**Matching a required effective electron mass within crystals that contain silicon**

Which of 9 crystals that contain silicon has an effective electron mass of 1.07 mₑ, within 0.03 mₑ? The effective electron mass is calculated with PBEsol in GPAW 26.7.0 for one candidate at a time. The crystal structures used in these calculations had previously been relaxed with r2SCAN.

For each candidate, the band gap is known from earlier calculations and is given below.

```
candidate    structure  band gap (eV)
Ti5SiN8          F-43m          0.362
CaMgSi2P4          I-4          1.212
ScInSiGeO7          P1          3.229
Si3CO8            Fmm2          6.255
Si3GeO8             P3          5.056
Hf3SiO8           Immm          2.510
ZnCu2SiSeS3         Cm          0.943
HfSiC2          P6_3mc          1.055
Si2SnN4             Pm          2.185
```

Earlier results for crystals that contain silicon show that those with a larger band gap mostly have a larger effective electron mass. This guides the choice of candidates.

The search starts with ZnCu2SiSeS3, whose effective electron mass comes out as 0.17 mₑ.

This result is too low, so the next candidate has a larger band gap: Si3CO8, with 6.255 eV. It gives 1.08 mₑ.

With this result the search for a crystal matching 1.07 mₑ is complete.